Calculations with SevenNet-l3i5 in SevenNet are used to find the strain along [001] under uniaxial stress at which GdNiRuSi2 (I-4m2) has a volume per atom of 16.20 Å³. A deviation of up to 0.01 Å³ is accepted. Only 0, +0.75, +1.5 and +2.25 % are possible as settings for the runs.

The first run, at 0 %, gives 16.13 Å³.

The current result is too low, and stretching a crystal usually gives it more volume. The search therefore continues with +1.5 %, which gives 16.20 Å³.

This result is close enough to the target, so no further run is needed.